Using VASP 6.6.1 with PBE, we search for the biaxial strain in the (0001) plane that gives CoCu6Pt (P-6m2) a density of 10.40 g/cm³, accepting any result within 0.02 g/cm³ of this value. Only the settings -1.5, -0.75, 0, +0.75 and +1.5 % are admissible in the runs, which means that the search proceeds over these values alone.

The search opens with a run at 0 %, which gives 10.58 g/cm³. As the current result is too high and stretching a crystal usually lowers its density, the search continues on the side this indicates, with +1.5 %. That run gives 10.39 g/cm³. This lies within the tolerance around the target of 10.40 g/cm³, so the search ends here after two runs.